Adjusting the share of Li replaced by Na to obtain a chosen density for Li2O (antifluorite)

At which share of Li replaced by Na does the density of Li2O (antifluorite) come to 2.063 g/cm³, within 0.020 g/cm³? This is determined here by calculations with PBEsol, carried out in Quantum ESPRESSO. Runs can be performed at 0, 37.5, 50, 75 and 100 %, and at no settings in between.

Starting from 50 %, the first result is 2.239 g/cm³.

The first value lies above the target, but with only one point the direction is unclear. A second run at 0 % gives 2.073 g/cm³.

This meets the target of 2.063 g/cm³ within the tolerance, so the search stops after two runs.